In this example, the biaxial strain in the (0001) plane is sought at which the density of HgSn2Te2Se (P-3m1) reaches 7.340 g/cm³, within 0.005 g/cm³. The question is answered by calculations with PET-MAD-S 1.6 in UPET. The choice of settings is limited, since a run can be set up only at -1.5, -1, -0.5 and 0 %.

The search is started at −0.5 %, where 7.308 g/cm³ is obtained.

A value that is too low has been obtained. As stretching a crystal usually lowers its density, the next run is made at −1 %. This run yields 7.342 g/cm³.

The difference from the target, 7.340 g/cm³, is now within the tolerance, so the search can be ended.